# Biaxial strain in the (001) plane and the strain normal to the plane of CdHg2Te3 (Imm2)

The target was a strain normal to the plane of -1.527 %, within 0.300 %, for CdHg2Te3 (Imm2), to be reached by choosing the biaxial strain in the (001) plane. The calculations were done with Stillinger-Weber in LAMMPS. Only -2.4, -1.2, +1.2 and +2.4 % were available as settings for the runs.

The first run, at -2.4 %, gave 2.832 %.

The last value was too high. The next setting, +1.2 %, was taken from the side indicated by the fact that a crystal that is stretched in a plane usually gets thinner across it, and the run gave -1.398 %. The result matched the target of -1.527 % within the tolerance, and no further runs were made.